**Searching crystals that contain copper for a chosen bulk modulus**

The task is to find which of 11 crystals that contain copper has a bulk modulus of 36.0 GPa, within 6.0 GPa. The bulk modulus is calculated for one candidate at a time with PET-OMat-S in UPET. Earlier calculations have already provided the volume per atom of these candidates. They are listed here.

```
candidate   structure  volume per atom (Å³)
Al2CuRu3        P-3m1                13.335
LaSmCu2Rh2       Imm2                18.246
Cu2AgIr          Pmm2                14.230
LiCuBrCl           Pm                22.098
HfVCu2O4       P4/mmm                10.616
Al6CuIrMo        I4mm                17.334
GaCuAg5Sn        Amm2                17.750
CuAgAs2S2      Pmn2_1                21.753
Co2CuAg          P2/m                12.923
CoCuRu           Imm2                12.134
LiCuHgI4         P222                36.358
```

The search is guided by a trend seen in earlier results for crystals that contain copper. Those with a larger volume per atom mostly have a lower bulk modulus.

First up is Co2CuAg, with a result of 146.0 GPa. The target lies below this result, so the search continues with LiCuBrCl, which has a larger volume per atom of 22.098 Å³. It yields 32.4 GPa. This is the crystal the search was looking for.